Screening of crystals that contain silicon for a target mean nearest-neighbour distance

A mean nearest-neighbour distance of 2.37 Å, within 0.03 Å, is the target for a search among 10 crystals that contain silicon. Each candidate is calculated in turn with TM in VASP. The mean atomic mass is already known for each candidate and is listed below.

```
candidate                  mean atomic mass (u)
Li2SiTe3 (Imm2)                           70.79
TiNbSi4 (Amm2)                            42.19
LaZnSi (P6_3/mmc)                         77.46
GaSiCN (P3m1)                             30.96
FeSi2 (fluorite)                          37.34
TaVSi (P4/nmm)                            86.66
GeSiO3 (cubic perovskite)                 29.74
SiS2 (I-42d)                              30.74
HfTaSi (P4/nmm)                          129.17
ZrSi3O8 (Cmmm)                            25.29
```

Earlier results for crystals that contain silicon show that those with a higher mean atomic mass mostly have a larger mean nearest-neighbour distance. For crystals that contain silicon, this is used to guide the choice.

For Li2SiTe3, the first candidate, a mean nearest-neighbour distance of 2.56 Å is obtained.

With the result too high, TiNbSi4 is calculated next, as its mean atomic mass of 42.19 u is lower. The value obtained is 2.50 Å.

As the last value lies above the target, SiS2, with a lower mean atomic mass of 30.74 u, follows. It yields 2.14 Å.

The last two results, joined by a straight line, point to a mean atomic mass of about 38.06 u. The candidate FeSi2, with 37.34 u, lies closest and gives 2.31 Å.

The search is closed without a match. A mean atomic mass between 37.34 u and 42.19 u is called for by the results and the search rule, but none of the untried candidates lies in that interval. The nearest value was found for FeSi2 (2.31 Å).